Using r2SCAN in the unnamed code, we searched for the share of Co replaced by Ir giving a volume per atom of 18.85 Å³ for CoSn (P6/mmm), to within 0.20 Å³. The available runs covered 0, 33.3, 66.7 and 100 % and no other settings.

Starting at 100 %, we obtained 19.80 Å³.

With the first run at one end of the range and its value too high, the remaining settings all lay on one side. We ran 66.7 % next and obtained 18.81 Å³.

The value was within the tolerance, which ended the search.

An interpolation between the runs placed exactly 18.85 Å³ at about 68.0 %.